Finding a match for a specified minimum direct gap among crystals of space group P-3m1

The goal was to identify which of 12 crystals of space group P-3m1 has a minimum direct gap of 1.345 eV to within 0.030 eV. For this purpose, the minimum direct gap was calculated with LAK in VASP, one candidate after another. Structural relaxation had been carried out separately with rev-vdW-DF2 before the properties were computed.

As a guide to the search, the table below lists the mean atomic mass of each candidate, which is already known.

```
candidate    mean atomic mass (u)
In2GeBi2S7                   78.7
Sc2Ge2Te5                    97.0
Sc2Ge2S5                     43.9
GeBi4Te7                    150.1
Sc2Ge2O5                     35.0
In2GeBi2Se7                 106.1
Pb2Sb2O5                     82.0
Sc2Ge2Se5                    70.0
HfPtSe4                     114.9
Si3H                         21.3
Sc4GeTe7                     95.5
WMoTe4                      131.7
```

Since earlier results for crystals of space group P-3m1 show that a smaller minimum direct gap is mostly found where the mean atomic mass is higher, the search was directed accordingly.

The initial calculation, for GeBi4Te7, gives 0.678 eV.

The value falls short of the target, and we therefore selected Pb2Sb2O5, whose mean atomic mass of 82.0 u is lower. Its calculation gives 0.601 eV.

The value for Pb2Sb2O5 departs further from the target, against the expected trend, so the mean atomic mass evidently does not determine the outcome on its own. We nevertheless continued the search. As the value lies below the target, the search continued with Si3H, which has a lower mean atomic mass of 21.3 u and gives 2.030 eV.

A straight line through the last two results puts the target at a mean atomic mass of about 50.4 u. Of the candidates left, Sc2Ge2S5 comes nearest, with 43.9 u. It gives 1.331 eV.

This candidate is accordingly the crystal in question, which brought the search to an end.